Finding the share of Zr replaced by Pt that gives ZrS2 (CdI2 type) a target density

At which share of Zr replaced by Pt does the density of ZrS2 (CdI2 type) come to 4.0 g/cm³, within 0.2 g/cm³? To answer this, sX-LDA calculations are run in VASP at several settings. Only the settings 0, 33.3, 66.7 and 100 % can be computed.

The starting point is 66.7 %, and the result there is 6.0 g/cm³. This is above the target, and a single run does not show which way to move, so a second run is made at 100 %. It gives 8.1 g/cm³. A straight line through the last two runs reaches the target at about 35 %. The nearest available setting is 33.3 %, which gives 4.9 g/cm³. A linear estimate from the last two results places the target near 15 %. The next run is therefore at 0 %, the closest setting available, and it gives 3.9 g/cm³. This result is within the tolerance, so the search ends here.